Finding the biaxial strain in the (0001) plane that gives CdZnS2 (P3m1) a chosen density

Stillinger-Weber calculations in LAMMPS 22 Jul 2025 are used to find the biaxial strain in the (0001) plane at which the density of CdZnS2 (P3m1) equals 4.659 g/cm³ to within 0.010 g/cm³. Runs are available at -2, -1, 0, +1 and +2 % and at no other settings.

A first calculation at 0 % returns 4.534 g/cm³.

The value obtained so far is too low. Since stretching a crystal usually lowers its density, the next run uses -2 %, which gives 4.652 g/cm³. With this result inside the tolerance, we stop after two runs.